AlInS3 (R3c): adjusting the biaxial strain in the (0001) plane to reach a set mean nearest-neighbour distance

Using GPAW 26.7.0 and WC, we search for the biaxial strain in the (0001) plane at which AlInS3 (R3c) reaches a mean nearest-neighbour distance of 2.45 Å within 0.01 Å. Calculations are available only at the following settings: -1, 0, +1 and +2 %.

A first calculation at 0 % returns 2.42 Å. Recall that stretching a crystal usually moves its atoms apart. The value so far being too low, the next run takes +1 %, and the result is 2.43 Å. The last step helped but did not go far enough. At +2 % the result is 2.45 Å. That value lies close enough to the target of 2.45 Å, and the search stops after three runs.